Share of Ge replaced by Si and the shear modulus of Ge (diamond)

The target is a shear modulus of 59.03 GPa for Ge (diamond), within 0.40 GPa. To find the share of Ge replaced by Si that gives it, runs with PET-OMat-S in UPET were made. Runs are restricted to 0, 37.5, 50, 87.5 and 100 %, and no intermediate settings can be computed.

A first run at 100 % results in 59.83 GPa. Because the opening run already used the outermost setting and came out too high, the search could move in one direction only. The next run used 50 %, with the result 53.16 GPa.

With the target bracketed by 50 % and 100 %, the run at 87.5 % follows, giving 58.85 GPa. With 58.85 GPa at 87.5 %, the target of 59.03 GPa is met after three runs. For exactly 59.03 GPa, interpolation between the runs suggests a setting of about 89.8 %.